Among 10 bismuth-doped crystals, one with a substitution energy of 2.6 eV, within 0.2 eV, is sought. The substitution energy is calculated for one candidate after another with PET-OMat-S+D3(BJ) in UPET 0.3.1. The distance to the site's neighbours of each candidate is known from earlier calculations and is listed below.

```
candidate,crystal structure,defect,mean distance to neighbours (Å)
WMoS4,P-3m1,"Bi-doped, cell of 48 atoms",2.66
Hf5Se4S6,P3m1,"Bi-doped, cell of 45 atoms",2.74
MoTeSe,P-6m2,"Bi-doped, cell of 24 atoms",2.86
ZrSn2Se5S,P3m1,"Bi-doped, cell of 36 atoms",2.83
CdCu2GeS4,Pmn2_1,"Bi-doped, cell of 32 atoms",2.64
WMoSe4,P-6m2,"Bi-doped, +2.4% biaxial strain in the (0001) plane, cell of 24 atoms",2.80
ZrHfSnSe6,P3m1,"Bi-doped, cell of 36 atoms",3.01
Mo2Se3S,P3m1,"Bi-doped, cell of 24 atoms",2.80
Cd5Te4S,R3m,"Bi-doped, cell of 30 atoms",2.82
SrSc2O4,Cmcm,"Bi-doped, cell of 42 atoms",2.34
```

Earlier results for bismuth-doped crystals show that a larger distance to the site's neighbours mostly goes with a lower substitution energy. This is used to guide the choice.

As the first candidate, Bi-doped SrSc2O4 is calculated, and its substitution energy comes out as 6.4 eV. This is too high, so a crystal with a larger distance to the site's neighbours is taken next: Bi-doped WMoS4, with 2.66 Å. It gives 6.3 eV. As the value is too high, Bi-doped ZrHfSnSe6 is calculated next, its distance to the site's neighbours being larger at 3.01 Å. The result is 2.7 eV. The crystal sought is thus found after three runs.